We seek the biaxial strain in the (0001) plane for which the calculated strain normal to the plane of Ag5As (R32) equals -1.61 % within 0.20 %. All runs use PBEsol in VASP. Runs can be carried out at -1.6, -0.8, +0.8 and +1.6 %, and at no other setting.

The search starts at -1.6 %. The result there is 1.75 %. Result so far: too high. Physical basis for the next step: a crystal that is stretched in a plane usually gets thinner across it. Next setting: -0.8 %, giving 0.87 %. A straight line through the last two points puts the target near +1.45 %. We run at +1.6 %, the nearest available setting, and obtain -1.64 %. This is within the tolerance, so the search ends.

The following table gives the runs in the sequence in which they were carried out.

```
strain (%)	normal strain (%)
-1.6	1.75
-0.8	0.87
1.6	-1.64
```